Here we search 8 crystals that contain sodium for a maximum zone-centre phonon frequency without LO shift of 158 cm⁻¹. The tolerance is 30 cm⁻¹. We calculate one candidate after the other with PBE in VASP.

The table below gives the known mean atomic mass of each candidate.

```
candidate,structure,mean atomic mass (u)
KNaF2,R-3m,25.0
NaMo3S3,P6_3/m,58.1
NaBiTe2,P4/mmm,121.8
NaLiBrCl,R3m,36.3
Na2HCl,P4/mbm,20.6
NaScPd2,P4/mmm,70.2
Na3NbO8,I-42m,24.2
Na3CuBr4,P-43m,56.5
```

To choose, we use what earlier results show for crystals that contain sodium. Those with a higher mean atomic mass mostly have a lower maximum zone-centre phonon frequency without LO shift.

We begin with NaScPd2 and get 229 cm⁻¹. That is too high. So next we pick a crystal with a higher mean atomic mass: NaBiTe2, at 121.8 u. It gives 178 cm⁻¹. That is close enough to 158 cm⁻¹. This crystal is the one we wanted.